We searched for the pressure that gave SiGeO4 (P2_1) a density of 3.420 g/cm³, within 0.060 g/cm³. The calculations used CHGNet 0.3.0 in the chgnet package. The available settings were 0, 2, 4 and 8 GPa. No others could be used.

The first run was at 4 GPa. It gave 3.289 g/cm³. Pressure raises the density. The value so far was too low, so this fixed the side to search. We ran 8 GPa and obtained 3.602 g/cm³. No setting met the tolerance. The target of 3.420 g/cm³ lay between the results of two neighbouring settings, 4 GPa and 8 GPa. Of the two, 4 GPa came closer, with 3.289 g/cm³. Joining the two results by a straight line gave about 5.7 GPa for the target.